**A search among crystals that contain niobium for a chosen phonon-limited resistivity at 300 K**

The task here is to find, among 10 crystals that contain niobium, a crystal whose phonon-limited resistivity at 300 K is 39 μΩ cm within 1 μΩ cm. Each candidate is calculated in turn with PBEsol in the unnamed code.

The table below lists the Drude plasma energy of each candidate, as known from earlier calculations.

| candidate | structure | Drude plasma energy (eV) |
|---|---|---|
| Nb3W | Fm-3m | 8.7 |
| NbRh | NiAs type | 5.5 |
| NbIrRu2 | P4/mmm | 7.4 |
| NbWMo2 | Cmmm | 7.3 |
| Ta2NbCN2 | P3m1 | 4.0 |
| Nb3CN | R3m | 5.2 |
| TiNbSiGe | Cmm2 | 4.7 |
| TaNbMo4 | Cmmm | 7.1 |
| Nb2CoSi2 | Immm | 3.6 |
| TaNbSi | Fmmm | 3.2 |

To guide the choice, we rely on earlier results for crystals that contain niobium: in these, a higher Drude plasma energy is mostly found together with a lower phonon-limited resistivity at 300 K.

The first candidate is TaNbMo4. Its phonon-limited resistivity at 300 K is 4 μΩ cm.

We are below the target, so a crystal with a lower Drude plasma energy comes next. For TaNbSi, with 3.2 eV, the value is 39 μΩ cm.

With this value inside the tolerance, the search is complete after two runs, and this crystal is the one sought.